At what share of Cu replaced by Au does the density of ZnCu3 (P-6m2) reach 14.4 g/cm³, within 0.4 g/cm³? Calculations with PBE in VASP are used to answer this. Runs can be performed only at 0, 22.2, 44.4, 77.8 and 100 %.

A first run at 22.2 % gives 10.5 g/cm³.

The value falls short of the target. As one run does not reveal the direction, 77.8 % is tried next, giving 14.4 g/cm³.

That result lies within the tolerance, and the search is complete.